The question is which of 12 crystals of space group P3m1 has a bulk modulus of 190.8 GPa, within 6.0 GPa. We calculate the bulk modulus one candidate at a time with PET-OMat-S in UPET 0.3.1.

From earlier calculations, the candidates have the following values of volume per atom:

| candidate | volume per atom (Å³) |
|---|---|
| MnCrSbP | 16.44 |
| B3P2N | 9.83 |
| CdHgS2 | 26.59 |
| AlGa5As2P4 | 22.17 |
| Al6Pt3Ir | 16.15 |
| GaB2Sb2As | 19.97 |
| Ge2SnPb3C2 | 25.27 |
| NiPd | 13.24 |
| In3SbAsP | 30.78 |
| Co3Ni2Ru | 11.47 |
| Ta3VC2 | 13.23 |
| Ge3Pb | 28.62 |

Earlier work on crystals of space group P3m1 gives a useful rule of thumb: larger volume per atom, mostly lower bulk modulus. That is what steers the next pick. The first candidate is MnCrSbP, and its bulk modulus comes out at 55.9 GPa. Too low. Next is B3P2N, whose volume per atom is smaller at 9.83 Å³, and it gives 186.6 GPa. This is the crystal we were looking for, so the search stops after two runs.